The task is to find the biaxial strain in the (0001) plane at which SiGe (wurtzite) has a Young's modulus of 118.74 GPa, within 1.00 GPa. I use PBEsol calculations in Quantum ESPRESSO for it. I can run the calculations at 0, +1.2, +2.4 and +3.6 % and at no other settings.

The first run, at +2.4 %, gives 125.22 GPa. Too high so far, and one point does not show which way to move. A second run at 0 % gives 138.90 GPa. From the last two runs, a linear estimate gives about +3.5 %. The nearest available setting is +3.6 %, and there I get 119.00 GPa. This lies within the tolerance, so I stop the search.